Finding the pressure that gives SiGe2C (Pmm2) the wanted lattice parameter c

At what pressure does the lattice parameter c of SiGe2C (Pmm2) come to 10.2557 Å (within 0.0100 Å)? To find out, we ran PET-MAD-S 1.6 calculations in UPET 0.3.1. Runs can only be done at the following settings: 0, 3, 6, 9 and 12 GPa.

We start at 6 GPa and get 10.3153 Å. Running 12 GPa next gives 10.2134 Å. The choice of side comes from the fact that pressure usually shortens the lattice parameters, and the value before it was too high. From a straight line through the last two points, the target should be at roughly 9.5 GPa. At 9 GPa, the nearest setting, we get 10.2609 Å. With that, the result is inside the tolerance and no further runs are needed.